Target band gap for Sr2HfSnO6 (P4/mmm): a search over pressure

Using PBEsol in VASP, I look for the pressure at which Sr2HfSnO6 (P4/mmm) reaches a band gap of 3.22 eV, within 0.03 eV. I can run calculations only at the following settings: 0, 2.5, 5, 7.5 and 10 GPa.

The first run, at 0 GPa, gives 2.70 eV. My first run used the setting at one end of the range, and its result came out too low. That leaves only settings on one side, so I ran 5 GPa next, which gives 3.04 eV.

Drawing a straight line through the last two results puts the target near 7.6 GPa. At 7.5 GPa, the nearest setting, I obtain 3.21 eV. It matches the target of 3.22 eV within the tolerance. Search complete.